This section searches 12 crystals of three elements for one with a maximum zone-centre phonon frequency without LO shift of 216 cm⁻¹ to within 20 cm⁻¹, calculating the maximum zone-centre phonon frequency without LO shift of each candidate in turn with vdW-DF-cx in SIESTA. Table: volume per atom of the candidates, from earlier calculations.

```json
[
  {"candidate": "Zn2NiCu (Pmmm)", "volume per atom (Å³)": 12.0},
  {"candidate": "AlIn2N3 (P-3m1)", "volume per atom (Å³)": 11.4},
  {"candidate": "GaAgO2 (R-3m)", "volume per atom (Å³)": 12.2},
  {"candidate": "CsCdSb (P4/nmm)", "volume per atom (Å³)": 35.8},
  {"candidate": "GaSnTe2 (P4/mmm)", "volume per atom (Å³)": 29.4},
  {"candidate": "InBrO (Pmmn)", "volume per atom (Å³)": 22.1},
  {"candidate": "ZnSiN2 (P-6m2)", "volume per atom (Å³)": 11.6},
  {"candidate": "GaInSe2 (P-6m2)", "volume per atom (Å³)": 27.2},
  {"candidate": "ZnAl2S4 (spinel)", "volume per atom (Å³)": 18.2},
  {"candidate": "KMgF3 (cubic perovskite)", "volume per atom (Å³)": 13.2},
  {"candidate": "AlIn2As3 (P-3m1)", "volume per atom (Å³)": 22.0},
  {"candidate": "AlIn2P3 (P-3m1)", "volume per atom (Å³)": 19.6}
]
```

The selection uses a trend seen in earlier results for crystals of three elements: a larger volume per atom mostly comes with a lower maximum zone-centre phonon frequency without LO shift. Starting with Zn2NiCu gives 261 cm⁻¹. The result is too high. KMgF3, with a larger volume per atom of 13.2 Å³, follows and gives 446 cm⁻¹. Contrary to the rule, KMgF3 lies further from the target than the previous candidate, so the volume per atom does not determine the result alone. Since the result exceeds the target, the search turns to AlIn2As3, whose volume per atom is larger, at 22.0 Å³. Its result is 214 cm⁻¹. With 214 cm⁻¹, AlIn2As3 lies within the tolerance. The search ends after three runs.